# Zn4TeS3 (Cm): solving for the biaxial strain in the (001) plane that yields a given band gap

We want to find the biaxial strain in the (001) plane at which Zn4TeS3 (Cm) has a band gap of 0.680 eV, give or take 0.009 eV. The runs use PBE in CP2K 2026.2. Calculations are possible at -3, -2, -1 and 0 %, and at no other settings.

The first run, at 0 %, gives 0.737 eV. With the first run at the end of the range already too high, every remaining candidate lies on one side. The workflow picks −2 % and obtains 0.655 eV. A linear estimate from the last two runs suggests −1.4 %. The nearest setting on offer is −1 %, and it gives 0.698 eV. Between −2 % and −1 %, two adjacent settings, the result crosses 0.680 eV, but neither lands within the tolerance. The nearest result is 0.698 eV, from −1 %. Interpolating linearly between them gives an estimate of about −1.4 %.